# Finding the biaxial strain in the (0001) plane at which Ba2CuO2F (R-3m) reaches the wanted mean nearest-neighbour distance

For Ba2CuO2F (R-3m), the aim is to find the biaxial strain in the (0001) plane at which the mean nearest-neighbour distance becomes 2.231 Å, within 0.001 Å. This was done with r2SCAN, using the unnamed plane-wave code. Keep in mind that we can run it at -1, 0, +1 and +2 %, and at no other setting.

I started at 0 %, which gave 2.235 Å. Up to now the value is too high. It is known that stretching a crystal usually moves its atoms apart. Following that, the search moves on to −1 %, where the result is 2.230 Å. This result is close enough to 2.231 Å, so no further runs are needed. The search took two runs in total. An interpolation between the runs suggests that exactly 2.231 Å would be reached near −0.80 %.